Selection of a crystal with a target minimum optical phonon frequency from crystals that contain copper

A minimum optical phonon frequency of 50.6 cm⁻¹, within 1.0 cm⁻¹, was sought among 9 crystals that contain copper by calculating one candidate at a time with PET-OMat-S in UPET 0.3.1. The candidates are listed below together with their bulk modulus, as determined in earlier calculations.

```
candidate   structure  bulk modulus (GPa)
Ni4CuAgSn2         Pm               138.9
In2Cu2Te3S         C2                47.0
MgCu5S6            Cm                75.2
CuAu4            C2/m               134.2
Cu4Ag3Rh         Pmm2               125.4
AlGaCu2Te4        I-4                48.7
InCuSn2         P-6m2                55.0
Co3Ni3Cu2        Pmm2               181.5
CuAg2O2          R-3m               121.2
```

For crystals that contain copper, earlier results indicate that the minimum optical phonon frequency is mostly higher where the bulk modulus is higher. This was taken into account when the candidates were chosen.

First, AlGaCu2Te4 was calculated, yielding a minimum optical phonon frequency of 52.6 cm⁻¹. This result is too high, so a candidate with a lower bulk modulus was taken next: In2Cu2Te3S, with a bulk modulus of 47.0 GPa. It gave 50.9 cm⁻¹. This crystal was therefore identified as the one sought, after two runs.